### Looking through crystals of space group Imm2 for the right minimum direct gap

Goal: find a crystal among 11 crystals of space group Imm2 with a minimum direct gap of 4.29 eV ± 0.10 eV. Each candidate gets its own r2SCAN run in VASP. The geometries used here were relaxed with PBEsol first.

The candidates, with their mean atomic mass, which is known already:

<table>
<tr><th>candidate</th><th>mean atomic mass (u)</th></tr>
<tr><td>Mg3Te2Se</td><td>67.85</td></tr>
<tr><td>BaSrTi2O6</td><td>41.67</td></tr>
<tr><td>Al2GaSb3</td><td>81.49</td></tr>
<tr><td>Zn3CdHgSe5</td><td>90.40</td></tr>
<tr><td>Mg3Zn4Se4S3</td><td>53.32</td></tr>
<tr><td>ZrTiSnPbO6</td><td>56.10</td></tr>
<tr><td>Cd3Pb2SeS4</td><td>95.88</td></tr>
<tr><td>LaScAl2O6</td><td>33.38</td></tr>
<tr><td>CsRbGa2BrCl5</td><td>61.50</td></tr>
<tr><td>Zn3Te2Se</td><td>88.39</td></tr>
<tr><td>BaCaZr2O6</td><td>45.59</td></tr>
</table>

Among crystals of space group Imm2, a higher mean atomic mass has mostly gone with a smaller minimum direct gap in earlier results, so the search uses that as a guide. The first run is for Zn3CdHgSe5: 1.00 eV. The result is below the target, so the next candidate should have a lower mean atomic mass. LaScAl2O6 has 33.38 u and comes out at 4.24 eV. This crystal fits the target of 4.29 eV. The search ends here.